We want the share of Zn replaced by Cd that brings the density of MgZn2O3 (Cm) to 5.27 g/cm³, give or take 0.04 g/cm³. Calculations with PBEsol, run in VASP, are used to find it. For reference, the available settings are 0, 25, 50, 75 and 100 %, and no others.

We begin at 75 %, which gives 5.44 g/cm³. The value is above the target. With only one point the direction is unknown, so we try 50 %, which gives 5.25 g/cm³. Inside the tolerance, so no further runs are needed. Two runs in all.